The question is at which biaxial strain in the (0001) plane the density of SiGe7 (P3m1) reaches 4.702 g/cm³. A tolerance of 0.008 g/cm³ is allowed. Calculations with PBE in VASP 6.6.1 answer it. The available settings are -1, -0.5, 0, +0.5 and +1 %. No others can be used.

We start at +0.5 %. The result is 4.738 g/cm³. The value so far is too high. We know that stretching a crystal usually lowers its density. The next setting is therefore +1 %. It gives 4.698 g/cm³. This is close enough. The search is complete after two runs.